We search for the strain along [001] under uniaxial stress that brings the volume per atom of TaW3Si8 (I4/mmm) to 14.18 Å³, with a tolerance of 0.01 Å³. Each run uses PBE in the unnamed code. The choice of settings is limited to 0, +1, +2 and +3 %.

At +1 %, the first calculation yields 14.00 Å³. The value so far is too low. Since stretching a crystal usually gives it more volume, the next run uses +3 %. It gives 14.18 Å³. The result lies within the tolerance, and the target of 14.18 Å³ is met after two runs.